## Comparing crystals that contain gallium against a target band gap

The question is which of 15 crystals that contain gallium has a band gap of 0.94 eV, within 0.10 eV. To answer it, the band gap is calculated with PBEsol in Quantum ESPRESSO, one candidate after the other.

Below, the formation energy of each candidate is given as found in earlier calculations.

| candidate | formation energy (eV/atom) |
|---|---|
| Ga2CdO4 (R3m) | -1.64 |
| AlGa2InAs4 (P3m1) | -0.28 |
| V2AlGaO6 (R3) | -2.37 |
| ScAlGa2Se6 (R3) | -0.79 |
| GaPbBO4 (Pnma) | -1.97 |
| Ga2PbO4 (Cc) | -1.71 |
| AlGa2InSb3P (P1) | -0.12 |
| GaB2P3 (P3m1) | -0.20 |
| GaAl3N4 (Cm) | -1.27 |
| Ga5AsP4 (R3m) | -0.38 |
| GaIn3N4 (Cm) | -0.14 |
| Al2GaSb3As4P2 (Cm) | -0.10 |
| YSc4Al4GaN10 (C2) | -1.48 |
| Ga4As3F3 (Cm) | -1.14 |
| Sc4AlGaIn2N8 (Cm) | -1.15 |

Within crystals that contain gallium, those with a higher formation energy have mostly shown a smaller band gap in earlier results, and this guides the search.

We start with AlGa2InSb3P, which gives 0.00 eV. The result lies below the target. The next candidate therefore has a lower formation energy: ScAlGa2Se6, at -0.79 eV/atom, which gives 0.74 eV. A linear estimate based on the last two results points to a formation energy of about -0.97 eV/atom, and Ga4As3F3, the nearest remaining candidate at -1.14 eV/atom, yields 0.76 eV. This is too low, so a crystal with a lower formation energy is tried next: GaAl3N4, whose formation energy is -1.27 eV/atom. It gives 3.45 eV. This is too high, so a crystal with a higher formation energy is tried next: Sc4AlGaIn2N8, whose formation energy is -1.15 eV/atom. It gives 0.97 eV. That matches the target of 0.94 eV, so this is the crystal that was sought.